Which of 11 crystals that contain molybdenum has a formation energy of -2.25 eV/atom, within 0.08 eV/atom? The formation energy is calculated with PBE in GPAW, one candidate at a time.

Earlier calculations have given the mean nearest-neighbour distance for every candidate. These values are collected below.

\begin{tabular}{lr}
\hline
candidate & mean nearest-neighbour distance (Å) \\
\hline
CaMoGeO6 (P312) & 1.978 \\
ReMo3Sb2S4 (Pm) & 2.452 \\
TiAl2Mo (I4/mmm) & 2.748 \\
TiMoC (P3m1) & 2.119 \\
NbV2MoO8 (Pmmm) & 1.978 \\
TiAl6Mo (P4/mmm) & 2.699 \\
W2MoO9 (P-3m1) & 1.910 \\
BaMoGeO6 (P312) & 2.018 \\
RuMo (R-3m) & 2.752 \\
MoN (zinc blende) & 2.010 \\
NbCo2MoSi2 (Pmn2\_1) & 2.382 \\
\hline
\end{tabular}

For crystals that contain molybdenum, a higher formation energy has mostly been found together with a larger mean nearest-neighbour distance in earlier results, and candidates are chosen on this basis.

The first candidate is TiAl2Mo, and its formation energy comes out as -0.32 eV/atom. Since the result is too high, a smaller mean nearest-neighbour distance is required. The candidate BaMoGeO6 (2.018 Å) gives -2.13 eV/atom. As the value lies above the target, NbV2MoO8 is selected, having a smaller mean nearest-neighbour distance of 1.978 Å. It gives -2.24 eV/atom. The search is ended here, since this crystal is the one sought. It was found after three runs.